This entry identifies which of 10 films that contain silicon has a density of states near the Fermi level of 0.513 states/eV per atom, within 0.010 states/eV per atom. It calculates the density of states near the Fermi level for one candidate at a time with r2SCAN in the unnamed plane-wave code. Each candidate already has a calculated mean nearest-neighbour distance from earlier work, listed here:

```
candidate        crystal structure                     film  mean nearest-neighbour distance (Å)
HfTa2Si6(001)                 C222                    6.6 Å                               2.5665
TiSiGe(010)                   Fdd2                   10.8 Å                               2.5639
Co2SiSn3(101)                    –   8 Å, Si at the surface                               2.4600
NiSi2(110)                fluorite                    9.6 Å                               2.2986
ZrTiSi2Ge2(100)                 C2                    8.7 Å                               2.5668
Y2Sc2Si3(11-20)              P-6m2                   11.8 Å                               2.6585
HfTiMo2Si4(100)               C2/m                    6.3 Å                               2.4427
SiSn2C(11-20)                  R3m                    5.8 Å                               2.1083
TiSi2(001)                    Fddd                    4.3 Å                               2.4684
Ni4PdSi5(001)                    –  14 Å, Pd at the surface                               2.2763
```

Among films that contain silicon, a larger mean nearest-neighbour distance mostly goes with a higher density of states near the Fermi level, according to earlier results. The search uses this to choose candidates.

The first candidate is Y2Sc2Si3(11-20). Its density of states near the Fermi level is 0.632 states/eV per atom.

Too high. A candidate with a smaller mean nearest-neighbour distance follows, namely TiSiGe(010) at 2.5639 Å, and yields 0.610 states/eV per atom.

The last two results, joined by a straight line, point to a mean nearest-neighbour distance of about 2.1468 Å. SiSn2C(11-20) (2.1083 Å) lies nearest and gives 0.507 states/eV per atom.

The search ends here, after three runs, with this crystal as the answer.